The question is at which biaxial strain in the (0001) plane the volume per atom of ScVC2 (R-3m) reaches 10.73 Å³, within 0.02 Å³. I answer it with PBE calculations in VASP. I can run the calculations at -0.75, 0, +0.75 and +1.5 % and at no other settings.

I start at 0 % and get 10.52 Å³. So far the value comes out too low. I choose +0.75 % next because stretching a crystal usually gives it more volume, and it gives 10.63 Å³. A straight line through the last two runs reaches the target at about +1.43 %. The nearest setting available is +1.5 %, and it gives 10.73 Å³. That is within the tolerance, and the search stops here.